Which of 10 crystals of space group P-3m1 has a density of states near the Fermi level of 0.21 states/eV per atom, within 0.03 states/eV per atom? The density of states near the Fermi level is calculated with PW91 in VASP for one candidate at a time. The table below lists the mean nearest-neighbour distance of every candidate, taken from earlier calculations.

```
candidate	mean nearest-neighbour distance (Å)
AlPd2Si2	2.48
TiAg	2.84
TiAl2Ru3	2.60
TiAl	2.79
Si2Sn	2.48
CoRh	2.54
AlIr2Si2	2.43
AlCo2Si2	2.29
Al3Ni2	2.45
NbAl2Ru3	2.63
```

Earlier results for crystals of space group P-3m1 show that those with a larger mean nearest-neighbour distance mostly have a higher density of states near the Fermi level. This guides the choice of candidates.

1. The search begins with TiAl2Ru3, which gives 0.62 states/eV per atom.
2. Too high. Next is AlIr2Si2, with the smaller mean nearest-neighbour distance of 2.43 Å, giving 0.21 states/eV per atom.

This crystal matches the target of 0.21 states/eV per atom. The search ends after two runs.